## Finding a crystal with a given mean nearest-neighbour distance among crystals that contain phosphorus

Among 13 crystals that contain phosphorus, we looked for a mean nearest-neighbour distance of 2.149 Å, within 0.030 Å. The mean nearest-neighbour distance was computed with SevenNet-0+D3(BJ) in SevenNet for one candidate at a time.

The known mean atomic mass of every candidate is listed below.

<table>
<tr><th>candidate</th><th>structure</th><th>mean atomic mass (u)</th></tr>
<tr><td>In5As4P</td><td>R3m</td><td>90.5</td></tr>
<tr><td>Al2BP3</td><td>Pm</td><td>26.3</td></tr>
<tr><td>Li6LaYP4</td><td>P2/m</td><td>32.8</td></tr>
<tr><td>AlGaSbP</td><td>I2_12_12_1</td><td>62.4</td></tr>
<tr><td>NbInP2Br2</td><td>Pm</td><td>71.6</td></tr>
<tr><td>CaIn2P2</td><td>P6_3/mmc</td><td>66.3</td></tr>
<tr><td>ZnBeGeSnP4</td><td>I-4</td><td>48.7</td></tr>
<tr><td>Hg3PClO4</td><td>P2_13</td><td>81.4</td></tr>
<tr><td>Al3GaB2P6</td><td>Pm</td><td>29.8</td></tr>
<tr><td>AlGa3P4</td><td>Cm</td><td>45.0</td></tr>
<tr><td>GaIn6As6P</td><td>Imm2</td><td>88.5</td></tr>
<tr><td>In2AsP</td><td>Pmn2_1</td><td>83.9</td></tr>
<tr><td>AsPO4</td><td>Pnma</td><td>28.3</td></tr>
</table>

For crystals that contain phosphorus, earlier results show that the mean nearest-neighbour distance is mostly larger where the mean atomic mass is higher. The search made use of this. The first calculation, for ZnBeGeSnP4, gives 2.238 Å. The value is too high. The next candidate, AlGa3P4, has a lower mean atomic mass of 45.0 u and gives 2.353 Å. The result for AlGa3P4 runs against the expected trend. So the mean atomic mass does not fully determine the outcome. To lower the result, we chose Al3GaB2P6, whose mean atomic mass is lower (29.8 u). This gives 2.140 Å. Its value matches 2.149 Å within the tolerance, so this crystal is the one we looked for.